At which biaxial strain in the (001) plane does the density of ZnNi4O5 (Immm) reach 6.801 g/cm³, within 0.010 g/cm³? Calculations with rigid-ion Morse in LAMMPS answer this. The available settings are 0, +1, +2 and +3 %. No others can be used.

First, a run at 0 %. It gives 6.888 g/cm³. The value so far is too high. It is known that stretching a crystal usually lowers its density. The next run therefore used +2 % and gave 6.701 g/cm³. A linear estimate from the last two runs points to about +0.9 %. We run the closest setting, +1 %, and get 6.795 g/cm³. This is within the tolerance, and the search ends.